Among 12 crystals of three elements, I looked for a volume per atom of 20.59 Å³ to within 0.80 Å³, calculating one candidate at a time with PBE in VASP. The mean atomic mass is already known for all candidates, as listed here:

| candidate | structure | mean atomic mass (u) |
|---|---|---|
| Cd3AgS4 | Pm-3m | 72 |
| KSbF3 | cubic perovskite | 44 |
| Sn3PbSe4 | I4/mmm | 110 |
| GaSi3S2 | P-3m1 | 36 |
| K3SbI | Pm-3m | 73 |
| GaB3As4 | Pmm2 | 50 |
| MgCd3Te4 | P-43m | 109 |
| ScSb2N3 | R-3m | 55 |
| KAlAs3 | P6_3/mmc | 58 |
| Ga2SnSe4 | I-4 | 82 |
| In4SbAs3 | Cm | 101 |
| MgBe3S4 | P-43m | 22 |

Earlier results for crystals of three elements show that those with a higher mean atomic mass mostly have a larger volume per atom, and I used this to guide my choice.

The search opens with Ga2SnSe4, whose volume per atom turns out to be 27.63 Å³.

That is too high, so next comes a crystal with a lower mean atomic mass: KAlAs3, with 58 u. It gives 24.05 Å³.

Fitting a straight line to the last two results suggests a mean atomic mass of about 35 u. The nearest remaining candidate, GaSi3S2 with 36 u, gives 17.65 Å³.

A linear estimate points to a mean atomic mass of roughly 46 u. Among the remaining crystals, KSbF3 is closest at 44 u, and its result is 20.38 Å³.

With this, the search is over: this crystal is the one I was after.